I used PBE in the unnamed plane-wave code to find which of 10 crystals that contain arsenic reaches a volume per atom of 13.2 Å³. The tolerance was 0.5 Å³, and each run covered one candidate. For all candidates, the mean atomic mass is known beforehand:

```
candidate            mean atomic mass (u)
In3TlCdAs4Se (R3m)                  104.0
In4AsPO10 (P1)                       45.3
Ga3As2P (I-4m2)                      65.0
AlGaIn2As4 (P3m1)                    78.3
Li4Mn3FeAs4O16 (Pm)                  28.7
TaAs (I4_1md)                       127.9
Ga4As2PN (Cm)                        59.2
NaLiSn4As4 (P2/m)                    80.4
Al2Ga2AsN3 (R3m)                     38.8
AlInAsP (R3m)                        61.9
```

Earlier results for crystals that contain arsenic show that those with a higher mean atomic mass mostly have a larger volume per atom. I used that to choose among the candidates.

I started with Ga4As2PN, which gives 19.6 Å³. That is too high. So the next candidate has a lower mean atomic mass: Li4Mn3FeAs4O16, at 28.7 u. It gives 11.9 Å³. The last two results, on a straight line, reach the target at a mean atomic mass near 33.8 u. Among the candidates left, Al2Ga2AsN3 is nearest with 38.8 u. It comes out at 13.5 Å³. This is the one. The search among the crystals stops here.